### Screening crystals of four elements for a target maximum instantaneous d-shell moment

Among 12 crystals of four elements, one with a maximum instantaneous d-shell moment of 1.736 μB (tolerance 0.020 μB) is sought. The maximum instantaneous d-shell moment is calculated candidate by candidate using PBEsol+DMFT in w2dynamics 1.1.5 on the bands of Quantum ESPRESSO 7.5. The geometries come from an earlier relaxation with r2SCAN. The DMFT results are for the paramagnetic state at 600 K. Previously calculated values of the maximum lasting d-shell moment are as follows for each candidate.

```
candidate    structure  max. lasting moment of a d shell (μB)
TiTaCN             R3m                                   0.06
HfTaV2Ge2         P4mm                                   0.13
TiTaVN3            P-6                                   0.16
ZrHf4Ti3O4          Cm                                   0.10
VMnGaNi          F-43m                                   0.52
ZrTiV2O8            P1                                   0.99
Ca2LiRuO6         I4/m                                   0.52
Mn2GaAgTe4       I-42m                                   4.80
Ti2Pd3MoGe3       Amm2                                   0.30
AlCo2SiGe2       P-4m2                                   0.09
TaNbCN            Pmm2                                   0.08
CoPtSiGe        Pmn2_1                                   0.09
```

For crystals of four elements, previous results suggest that the maximum instantaneous d-shell moment is mostly larger when the maximum lasting d-shell moment is larger, and the candidates are chosen with this in mind.

First, VMnGaNi is calculated: 1.981 μB. The value is above the target. The next candidate has a smaller maximum lasting d-shell moment: TiTaVN3, at 0.16 μB, which gives 1.724 μB. This crystal is therefore the one that was looked for, and no further candidates need checking.